For Te (C2/m), the pressure is sought at which the lattice parameter c equals 5.715 Å to within 0.002 Å. The calculations employ PBEsol and were run in VASP. The runs are restricted to 0, 0.5, 1 and 2 GPa, and no other settings are available.

The initial run was made at 0 GPa and produced 5.725 Å. The value obtained so far is too high. Since pressure usually shortens the lattice parameters, the next run was made at 1 GPa, which gives 5.704 Å. A straight line through the last two runs reaches the target at about 0.48 GPa. The nearest available setting is 0.5 GPa, which gave 5.716 Å. The tolerance is met, and the search is accordingly closed.